The target is a change in volume per atom of -4.557 % for InPd (CsCl type), within 0.200 %. The setting to vary is the pressure. Each run uses PBEsol in VASP 6.6.1. The available settings are 2.5, 5, 7.5 and 10 GPa, and no others.

The calculation at 10 GPa comes first. It gives -5.954 %.

The first value was too low, and it came from an end setting. Only one direction is open. The next run uses 7.5 GPa and gives -4.667 %. The result is close enough to -4.557 %. The search ends after two runs.